For TiTaSiC (R3m), we seek the pressure that brings the density to 8.245 g/cm³, allowing a deviation of 0.010 g/cm³. The values come from VASP 6.6.1 calculations with PBE. Calculations are available at 0, 1.5, 3, 4.5 and 6 GPa and at no other settings.

A first calculation is made at 0 GPa and returns 8.184 g/cm³. With the current result too low, the next step follows from the fact that pressure raises the density. That step is 3 GPa, and its value is 8.318 g/cm³.

A linear estimate from the last two results puts the target near 1.4 GPa. The closest setting that can be used is 1.5 GPa, where the result is 8.252 g/cm³. Here the result agrees with the target of 8.245 g/cm³ to within the tolerance, and the search closes after three runs.